Sought: the biaxial strain in the (001) plane that gives Ti3PtSi4 (Pm) a density of 6.436 g/cm³ ± 0.005 g/cm³. Method: PET-OMAD-S. Program: UPET. Calculations are available only at -1, 0, +1 and +2 %.

The first run, at 0 %, gives 6.487 g/cm³. The result is too high. The next setting, +2 %, was taken on the side indicated by the fact that stretching a crystal usually lowers its density. It gave 6.436 g/cm³. This meets the target within the tolerance. No further runs were made.